We look for a crystal with a change in volume per atom of 14.983 %, give or take 0.700 %, among 15 point defects in crystals that contain cadmium. The calculations use LDA in SIESTA and are done for one candidate at a time.

The table below lists the distance to the site's neighbours for each candidate, taken from earlier calculations.

| candidate | crystal structure | defect | mean distance to neighbours (Å) |
|---|---|---|---|
| CdCu2SnTe4 | I-42m | Ag-doped, cell of 32 atoms | 2.710 |
| HgCdTe2 | R3m | Ga-doped, cell of 28 atoms | 2.710 |
| CdSn5O6 | Pmm2 | F-doped, cell of 24 atoms | 2.369 |
| Cd3TeSeS | P3m1 | Sb-doped, −1.5% biaxial strain in the (0001) plane, cell of 24 atoms | 2.709 |
| CdZnS2 | P3m1 | 25% I | 2.881 |
| Cd3Te2Se | P3m1 | Bi-doped, cell of 36 atoms | 2.796 |
| Zn3CdSe2S2 | P3m1 | 16.7% In | 2.712 |
| MgCdI2Br2 | Pmm2 | S-doped, cell of 24 atoms | 2.424 |
| ZnCd2HgS4 | P3m1 | 6.25% As | 2.532 |
| ZnCdTe2 | P-4m2 | 12.5% Bi | 3.024 |
| CdP2 | Pna2_1 | Zn-doped, cell of 24 atoms | 2.399 |
| CdHgS2 | Cm | 8.33% Cl | 2.742 |
| ZnCd3Se4 | P-43m | Al-doped, cell of 32 atoms | 2.428 |
| Mg2ZnCdO4 | P3m1 | 25% Cl | 2.578 |
| Cd4PbSe5 | Imm2 | 12.5% Al | 2.404 |

Earlier calculations on point defects in crystals that contain cadmium show that the change in volume per atom mostly increases with the distance to the site's neighbours. This rule, which we apply only to point defects in crystals that contain cadmium, guides the choice. Our first choice is Al-doped ZnCd3Se4, which gives 1.330 %. Too low. We therefore choose CdZnS2 with 25% I, whose distance to the site's neighbours is larger (2.881 Å), and find 15.239 %. This is the crystal we were looking for, so the search ends after two runs.